Setting the volume per atom of Ga3InO6 (Cm) by varying the biaxial strain in the (001) plane

The target is a volume per atom of 12.65 Å³ for Ga3InO6 (Cm), with a tolerance of 0.04 Å³. The setting to be varied is the biaxial strain in the (001) plane. All runs use GFN1-xTB in tblite. Runs are possible at 0, +1.5, +3 and +4.5 %, and at no other setting.

The first run, at +1.5 %, gives 12.11 Å³.

So far the result is too low. It is known that stretching a crystal usually gives it more volume. The search therefore moves to +4.5 %. The value there is 12.64 Å³. The result is close enough to 12.65 Å³. The search is complete after two runs.